Question: which of 11 crystals that contain titanium reaches a maximum zone-centre phonon frequency without LO shift of 186.6 cm⁻¹, to within 20.0 cm⁻¹? Candidates are run one after another with SevenNet-0 in SevenNet.

From earlier calculations, the candidates have the following values of mean nearest-neighbour distance:

| candidate | structure | mean nearest-neighbour distance (Å) |
|---|---|---|
| Ti3Mn | Cu3Au type | 2.787 |
| TiAl2CoNi2 | P3m1 | 2.462 |
| BaTi3Pb2O9 | Cmmm | 2.155 |
| Sm2TiAlO6 | R-3 | 2.007 |
| YTiCoNi | Pmc2_1 | 2.562 |
| TiSnPb2O6 | I4/m | 2.133 |
| TiTaO4 | Cmc2_1 | 1.931 |
| HfTi2MoO8 | C2/m | 1.998 |
| NaTi4BiO8 | R3m | 2.026 |
| Ti2FeCoSb2 | R3m | 2.533 |
| Sc3Ti2N3O4 | I-4m2 | 1.995 |

In earlier results for crystals that contain titanium, the ones with a larger mean nearest-neighbour distance have mostly had a lower maximum zone-centre phonon frequency without LO shift. We use this to pick the next candidate.

The search begins with TiAl2CoNi2, at 311.3 cm⁻¹.

Since that is too high, we pick YTiCoNi, whose mean nearest-neighbour distance is larger at 2.562 Å. Its result is 235.8 cm⁻¹.

The result is above the target, so the next candidate should have a larger mean nearest-neighbour distance. Ti3Mn, with 2.787 Å, comes out at 190.2 cm⁻¹.

This is the crystal the search was after, found after three runs.